### Screening crystals of space group Cm for a target Young's modulus

Among 10 crystals of space group Cm, we look for one whose Young's modulus lies within 10.0 GPa of 70.5 GPa. The calculations use MACE at the MACE-MPA-0 level, one candidate at a time. Each candidate's volume per atom has already been calculated. The values are summarised in the table below.

```
candidate   volume per atom (Å³)
Ni7PtSi8                   12.53
Sc2TiSiO7                  12.65
SiGe4Sn3C2                 20.88
Li4SiGeO6                  10.69
SiGe                       21.74
Sc2AlN3                    12.38
W4MoC5                     10.25
HfTi3VN5                    9.87
In6PN5                     17.51
Ta3Nb4VC8                  11.48
```

For crystals of space group Cm, earlier calculations indicate that a lower Young's modulus mostly accompanies a larger volume per atom. The candidates are ranked accordingly. For the first candidate, HfTi3VN5, the result is 344.6 GPa. The result lies above the target. We therefore move to a larger volume per atom and try In6PN5 (17.51 Å³), which gives 100.8 GPa. Too high. The next choice is SiGe4Sn3C2, whose volume per atom of 20.88 Å³ is larger, and it yields 75.5 GPa. This is the crystal the search was looking for, so it ends here.